For Ta2C (CdI2 type), the biaxial strain in the (0001) plane was sought at which the calculated volume per atom equals 13.88 Å³ within 0.05 Å³. All runs used PBEsol in VASP. Only the settings -2.4, -1.2, 0, +1.2 and +2.4 % were accessible in the calculations.

The search begins at 0 %, where the result is 13.63 Å³. So far the result is too low, and stretching a crystal usually gives it more volume. The search therefore moves to +2.4 %, where the value is 14.10 Å³.

Joining the last two runs by a straight line gives an estimate of about +1.3 %, and the closest setting that can be used, +1.2 %, gives 13.87 Å³. The result meets the target of 13.88 Å³ within the tolerance, which ends the search.